### Screening crystals that contain copper for a set minimum direct gap

The task is to find, among 8 crystals that contain copper, a crystal with a minimum direct gap of 1.02 eV give or take 0.04 eV. We work through the candidates one by one, using MS2 in VASP. All calculations start from crystal structures relaxed with PBE.

For every candidate, the mean atomic mass is known in advance and listed below.

| candidate | mean atomic mass (u) |
|---|---|
| Cu2PbO2 (I4_1/amd) | 73.3 |
| LaCuSO (P4/nmm) | 62.6 |
| Cu2IBr (Pmc2_1) | 83.5 |
| Cu2IF (Pmc2_1) | 68.2 |
| Cu2ICl (Pmc2_1) | 72.4 |
| SrCu2O2 (I4_1/amd) | 49.3 |
| BaCu2O2 (I4_1/amd) | 59.3 |
| CuAgIBr (R3m) | 94.6 |

We can use what earlier results tell us about crystals that contain copper. In these, the ones with a higher mean atomic mass mostly have a smaller minimum direct gap, and this steers the search.

1. First up is CuAgIBr. Its minimum direct gap is 0.87 eV.
2. The result is below the target. We therefore move to a lower mean atomic mass and try Cu2IBr (83.5 u), which gives 0.99 eV.

This crystal matches the target of 1.02 eV, so the search ends after two runs.